**Determination of the biaxial strain in the (11-20) plane yielding a specified minimum direct gap for ZnO (wurtzite)**

Calculations with PBE in FLEUR were used to find the biaxial strain in the (11-20) plane at which ZnO (wurtzite) attains a minimum direct gap of 0.689 eV, within 0.006 eV. Results can be obtained at -1, 0, +1 and +2 %, and at no other settings.

The calculation at 0 %, the first of the series, gave 0.748 eV. The result exceeds the target. Since one run cannot indicate the direction, a further run was made at +1 %, which yielded 0.693 eV. With this, the target was reached to within the tolerance after two runs in total.